## Which strain along [001] under uniaxial stress gives Si5SnC6 (Cm) the minimum direct gap we want

The question here is at which strain along [001] under uniaxial stress the minimum direct gap of Si5SnC6 (Cm) reaches 3.322 eV, within 0.005 eV. We answer it with HSE06@PBE calculations in GPAW. These calculations start from structures that had already been relaxed with PBE. Runs can only be done at the following settings: -0.75, 0, +0.75 and +1.5 %.

At 0 %, the first calculation gives 3.256 eV.

The value is too low, but one run does not show the direction. We try +1.5 % next and get 3.322 eV. This falls inside the tolerance, so the search is finished.